Screening crystals of three elements for a target maximum zone-centre phonon frequency without LO shift

Calculations with r2SCAN+D3(BJ) in the unnamed plane-wave code, one candidate at a time, look for a maximum zone-centre phonon frequency without LO shift of 467.8 cm⁻¹ within 30.0 cm⁻¹ among 13 crystals of three elements.

Each candidate's mean nearest-neighbour distance is already known from earlier calculations:

| candidate | mean nearest-neighbour distance (Å) |
|---|---|
| Hg3SeS2 (Imm2) | 2.5693 |
| MoSeS (R3m) | 2.4446 |
| WTeSe (P-6m2) | 2.6269 |
| LiMgBi (half-Heusler) | 2.7883 |
| SnSiO4 (Cmmm) | 1.8287 |
| AlCuS2 (I-42d) | 2.2639 |
| ZrSnTe4 (P-3m1) | 2.9231 |
| AlAgSe2 (P3m1) | 2.5346 |
| H9C14I (Pnma) | 1.1757 |
| Ga3AlAs4 (P-4m2) | 2.4426 |
| BiSeBr (Pnma) | 2.8385 |
| MoTeS (R3m) | 2.5184 |
| CuPN2 (I-42d) | 1.7532 |

In earlier results for crystals of three elements, mean nearest-neighbour distances and maximum zone-centre phonon frequencies without LO shift mostly move in opposite directions: a larger mean nearest-neighbour distance usually means a lower maximum zone-centre phonon frequency without LO shift. This guides the choice.

1. Candidate 1 is SnSiO4, with a maximum zone-centre phonon frequency without LO shift of 867.4 cm⁻¹.
2. Above the target, so a larger mean nearest-neighbour distance is tried next. AlCuS2, at 2.2639 Å, gives 451.8 cm⁻¹.

Match found after two runs: this crystal meets 467.8 cm⁻¹ within tolerance.